## Setting the density of states near the Fermi level of FeB (Pnma) by varying the thickness of a film with (001) faces

Which thickness of a film with (001) faces gives FeB (Pnma) a density of states near the Fermi level of 0.39 states/eV per atom, allowing 0.01 states/eV per atom? The answer comes from calculations with PBEsol, run in SIESTA 5.4.2. Runs can only be done at 4, 5.9, 7.9 and 9.9 Å. Nothing in between is available.

At 7.9 Å, the first calculation yields 0.65 states/eV per atom.

The first value lies above the target. Which way to move is not yet known, so a second run follows at 4 Å, with 0.39 states/eV per atom.

This meets the tolerance, which ends the search after two runs.